The question here is at which biaxial strain in the (0001) plane the maximum zone-centre phonon frequency without LO shift of AlCuC2O6 (R-3) reaches 1420.62 cm⁻¹, within 1.00 cm⁻¹. We answer it with PBEsol calculations in the unnamed plane-wave code. For this question the available settings are -1.5, -0.75, 0, +0.75 and +1.5 %. Intermediate values cannot be run.

At 0 %, the first calculation gives 1413.75 cm⁻¹. The value is below the target. With only one point we cannot tell the direction, so we try +1.5 % next and get 1399.15 cm⁻¹. Following a straight line through the last two runs leads to roughly -0.71 %. The closest available setting, -0.75 %, yields 1420.90 cm⁻¹. That is close enough to the target of 1420.62 cm⁻¹, and the search stops after three runs.